Finding the pressure that gives YScGaN3 (Imm2) a chosen minimum direct gap

I tried to determine the pressure at which YScGaN3 (Imm2) reaches a minimum direct gap of 1.49 eV, allowing a deviation of 0.01 eV. All runs were done with PBEsol in VASP. My calculations are limited to the settings 0, 2.5, 5, 7.5 and 10 GPa.

For a starting point I chose 0 GPa. This gave 1.55 eV. I began with the extreme setting, but the value it gave was too high. All remaining settings lay on one side of it. With 2.5 GPa I obtained 1.53 eV.

A linear estimate from the last two runs put the target at about 7.5 GPa. I could not use that value exactly, so I ran 7.5 GPa instead and obtained 1.49 eV. Since this lies within the tolerance, I took it as the final result and stopped.